Search among crystals of space group R3m for a given Young's modulus

Which of 12 crystals of space group R3m had a Young's modulus of 387.20 GPa, to within 10.00 GPa, was determined by calculating one candidate at a time with PBEsol in the unnamed plane-wave code. The following table gives the mean nearest-neighbour distance of the candidates, as found in earlier calculations.

```
candidate   mean nearest-neighbour distance (Å)
ZnSnAsP                                   2.447
In5SbAsP3                                 2.586
GaCdSbSe                                  2.555
Al2AsP                                    2.392
Zn3CdSe2S2                                2.380
Si8GeSnC10                                1.896
CuAgSn                                    2.665
TaMoC2                                    2.024
GaIn3N4                                   2.073
ZrAlCN                                    2.182
Ga3In2P5                                  2.400
TaVMoC2                                   2.099
```

Among crystals of space group R3m, a larger mean nearest-neighbour distance had mostly gone with a lower Young's modulus in earlier results, and the candidates were chosen accordingly.

The search started with Ga3In2P5, for which the result was 105.56 GPa. Since the value was below the target, the search moved to a smaller mean nearest-neighbour distance with Si8GeSnC10, at 1.896 Å, which gave 387.44 GPa. This crystal met the tolerance, and the search stopped after two runs.